Which of these 10 crystals of space group P4/mmm that contain sulfur comes to a bulk modulus of 49 GPa, within 1 GPa? Each is calculated in turn with PET-OMAD-S using UPET 0.3.1. Earlier calculations give the volume per atom of each candidate:

```
candidate  volume per atom (Å³)
Ga2TeS                     21.3
Ge4Se3S                    20.9
Ca2CdCuS4                  19.9
Mg2SeS                     18.8
CaMgS2                     20.1
Ba2SeS                     33.6
HfSF2                      20.4
Ca2SeS                     23.8
Pb2TeS                     30.0
Cd2SeS                     21.1
```

Within crystals of space group P4/mmm that contain sulfur, earlier results link a larger volume per atom to a lower bulk modulus in most cases. This points the search to the next candidate.

We begin with Cd2SeS. Its bulk modulus comes out as 73 GPa. Too high. The next candidate should have a larger volume per atom, so we take Pb2TeS (30.0 Å³). Its result is 47 GPa. To raise the result, we choose Ca2SeS, whose volume per atom of 23.8 Å³ is smaller. The calculation gives 54 GPa. No crystal meeting the condition was found in three runs. Taken together with the guiding rule, the results narrow the wanted volume per atom to the interval between 23.8 Å³ and 30.0 Å³. The untried candidates all lie outside it, so the search ends. The closest value obtained was 47 GPa, for Pb2TeS.